The aim was to find the share of Cd replaced by Hg at which the density of ZnCd3S4 (Amm2) came to 4.715 g/cm³, within 0.100 g/cm³. The runs used PBEsol in VASP 6.6.1. Only a fixed set of settings was available for the simulations: 0, 33.3, 66.7 and 100 %.

The first run, at 66.7 %, gave 6.211 g/cm³. The first value was too high. Without knowing which way to move, we ran a second calculation at 0 %, which gave 4.724 g/cm³. That was close enough to 4.715 g/cm³, and the search ended after two runs.